In this section, 9 crystals that contain magnesium were searched for one with a formation energy of −1.06 eV/atom to within 0.10 eV/atom. The runs were made one after another with r2SCAN in VASP. For each candidate, the mean nearest-neighbour distance was available from previous calculations, as the table shows.

```
candidate,mean nearest-neighbour distance (Å)
MgZnSiGeN4 (P1),1.8443
Mg2Hg4Se3S3 (P3m1),2.5575
MgTiO3 (R3c),1.8945
MgZnO2 (Pm),1.9663
MgZn2CdS4 (Amm2),2.3817
Lu2MgO4 (I4/mmm),2.0033
MgAg (Cmcm),2.8234
Mg2Ge2SeC2S (Fmm2),2.1244
MgCd2Te3 (P3m1),2.8178
```

Previous results had indicated that, among crystals that contain magnesium, a larger mean nearest-neighbour distance usually meant a higher formation energy, and candidates were chosen with this in view. A first calculation, for Lu2MgO4, gave a formation energy of −3.35 eV/atom. Too low a value led to MgCd2Te3, whose mean nearest-neighbour distance of 2.8178 Å was larger. The calculation gave −0.73 eV/atom. Since the result was too high, the search moved to Mg2Hg4Se3S3, a crystal with a smaller mean nearest-neighbour distance of 2.5575 Å. Its value was −0.63 eV/atom. With Mg2Hg4Se3S3, the search moved away from the target, contrary to the rule of thumb. The mean nearest-neighbour distance clearly did not account for everything, and the search continued. As the value was above the target, MgZn2CdS4 was calculated next, having a smaller mean nearest-neighbour distance, 2.3817 Å. It gave −1.09 eV/atom. The crystal examined last was accordingly the one being looked for.